Among 10 crystals that contain iridium, we search for one whose volume per atom is 12.475 Å³ within 0.200 Å³. The candidates are calculated one by one with r2SCAN, using VASP 6.6.1. Each candidate's mean atomic mass is already available and is shown in the table.

| candidate | structure | mean atomic mass (u) |
|---|---|---|
| PdIrGe2 | Pmc2_1 | 110.97 |
| CuIr3 | Cu3Au type | 160.05 |
| TiTaNb2Ir8 | R3m | 162.70 |
| Ca4RhIrO8 | C2/m | 41.67 |
| Ni3IrSi4 | Pm | 60.08 |
| CaIrO3 | Cmcm | 56.06 |
| Al6CuIr | P-6m2 | 52.21 |
| Co2Ni2IrSi10 | R3m | 47.22 |
| Ir5Ru3 | Amm2 | 158.04 |
| Co3IrSi4 | R3 | 60.17 |

Earlier results suggest a useful rule for crystals that contain iridium: those with a higher mean atomic mass mostly have a larger volume per atom. The search followed this rule.

First we calculate Al6CuIr and obtain 15.208 Å³. To bring the value down, we take Ca4RhIrO8, which has a lower mean atomic mass (41.67 u). This gives 12.591 Å³. That matches the target of 12.475 Å³, and the search stops after two runs.